## Finding the pressure that gives Sc2InN3 (P-3m1) a chosen lattice parameter c

Let's find the pressure at which the lattice parameter c of Sc2InN3 (P-3m1) hits 7.882 Å, within 0.003 Å. We use SIESTA with revPBE for each run. The list of possible settings is short: 0, 1.5, 3 and 4.5 GPa. Nothing outside that list can be run.

The first run is at 4.5 GPa, and it gives 7.861 Å. The result is too low. It helps to recall that pressure usually shortens the lattice parameters. Following that, we try 3 GPa, which gives 7.883 Å. Close enough, so no further runs are needed.